For Pt2SiGe (Pmma), the question is which biaxial strain in the (001) plane brings the density to 12.42 g/cm³, within 0.04 g/cm³. Runs with PET-OMat-S in UPET settle it. Only a discrete set of settings can be examined here, namely -1.5, 0, +1.5 and +3 %.

At 0 %, the starting point, the result is 12.94 g/cm³. It helps here to recall that stretching a crystal usually lowers its density. The value obtained so far is too high, so the next run uses +3 %, on the side this indicates, and yields 12.40 g/cm³.

That is within the tolerance, and the search stops here. An interpolation between the runs places the exact value of 12.42 g/cm³ at about +2.89 %.